To see where the minimum direct gap of GeSe (single layer) comes to 1.66 eV within 0.02 eV, I varied the biaxial strain in its plane and calculated each case with HSE06 in VASP. All structures had been relaxed with PBE first, and I used them as they were. The settings available to me are -3, -1.5, 0, +1.5 and +3 %, and nothing in between.

I began with -3 %, which gave 1.32 eV. The value from my first run was too low, and that run had used the last setting available in that direction. That left one side only, so I tried 0 % and got 1.54 eV. Following a straight line through the last two results, I expected the target near +1.6 %. So I tried +1.5 %, the nearest setting, and got 1.67 eV. That falls within the tolerance, so I did not need further runs. It took three runs in all.